Which of the crystals of three elements has the wanted effective hole mass

The aim is to find, among 12 crystals of three elements, one whose effective hole mass comes to 0.67 mₑ, within 0.07 mₑ. I ran PBEsol in VASP for one candidate at a time.

Each candidate's minimum direct gap is known from earlier calculations and is given in the following table.

| candidate | minimum direct gap (eV) |
|---|---|
| Au2GeS3 (Cc) | 0.342 |
| Mg6Te5Se (P3m1) | 1.953 |
| Cs3RbCl4 (Im-3m) | 4.957 |
| K2SnSe3 (P-1) | 1.606 |
| ZnIn2S4 (spinel) | 1.395 |
| MgTa2O6 (P4_2/mnm) | 2.925 |
| Zn4Te3Se (Pm) | 0.805 |
| Al3BiO6 (Pm) | 1.055 |
| ZrHfO4 (Pmmm) | 3.599 |
| NbRuBi (half-Heusler) | 1.486 |
| Sc5BN6 (R32) | 2.034 |
| ScIn3N4 (Pm) | 0.710 |

For crystals of three elements, the earlier data suggest a pattern: the minimum direct gap and the effective hole mass mostly rise together. So when I needed a larger effective hole mass, I looked at candidates with a larger minimum direct gap.

The search began with ScIn3N4, which gave an effective hole mass of 0.32 mₑ.

The value lies below the target, so I went on to NbRuBi, whose minimum direct gap is larger (1.486 eV). It gave 0.65 mₑ.

That matches the target of 0.67 mₑ within the tolerance, which makes this crystal the one sought. The search took two runs.